Finding a crystal with a chosen density among crystals of space group Pm-3m that contain chlorine

Our task is to find, among 9 crystals of space group Pm-3m that contain chlorine, a crystal with a density of 3.077 g/cm³, within 0.040 g/cm³. Each candidate gets its own PBEsol calculation in Quantum ESPRESSO 7.5.

For each candidate, the mean atomic mass is already known. Here it is:

| candidate | mean atomic mass (u) |
|---|---|
| Cs3KCl4 | 72.5 |
| Li4ICl3 | 32.6 |
| Na4ICl3 | 40.7 |
| Sr3AsCl3 | 63.4 |
| K4ICl3 | 48.7 |
| K3NaCl4 | 35.3 |
| Na4Cl3F | 27.2 |
| Rb4ICl3 | 71.9 |
| KNa3Cl4 | 31.2 |

Here the mean atomic mass helps us. For crystals of space group Pm-3m that contain chlorine, earlier results show that a higher mean atomic mass mostly means a higher density, so we pick candidates accordingly.

We try K4ICl3 first and find 2.384 g/cm³. The result is below the target, so we go for a higher mean atomic mass. With Cs3KCl4, at 72.5 u, we get 3.101 g/cm³. Here we find it: this is the crystal we are after.